The target is a volume per atom of 10.772 Å³ for GeSnO4 (Cmmm), to within 0.020 Å³. The setting varied is biaxial strain in the (001) plane, and each run uses rigid-ion Morse in LAMMPS. Of all possible settings, only 0, +1, +2 and +3 % are covered by calculations.

A first calculation at 0 % returns 10.636 Å³. The value so far is too low. Since stretching a crystal usually gives it more volume, the next setting is +1 %, on the side this points to. It gives 10.783 Å³. With that, the result lies within the tolerance, and the search stops after two runs. By interpolation, the setting for exactly 10.772 Å³ is about +0.93 %.